For HgCdSe2 (P3m1), the strain along [1-100] under uniaxial stress is sought at which the uniaxial stress comes to 0.43 GPa (within 0.09 GPa). The runs use PBE in VASP. The accessible settings are limited to -2.4, -1.2, +1.2 and +2.4 %.

At +2.4 % the first run gives 0.95 GPa. +1.2 % is chosen next, because the value is too high and more stretching needs more tensile stress. It gives 0.45 GPa. This matches the target of 0.43 GPa within the tolerance, so the search ends after two runs.